Problem: at which share of Ir replaced by Ag does the mean nearest-neighbour distance of YIr (CsCl type) reach 3.1075 Å, within 0.0090 Å? We answer this with calculations using PBEsol in VASP. The calculations are limited to the settings 0, 33.3, 66.7 and 100 %.

Step 1: run at 33.3 %. The value is 2.9539 Å. We are below the target. To find the direction, we make a second run at 0 %. It yields 2.9301 Å.

That step was in the wrong direction. We turn around and run at 66.7 %. It yields 2.9912 Å. The direction is correct. The step was too small, so we try 100 %. This gives 3.1012 Å. This is within the tolerance. The search ends here.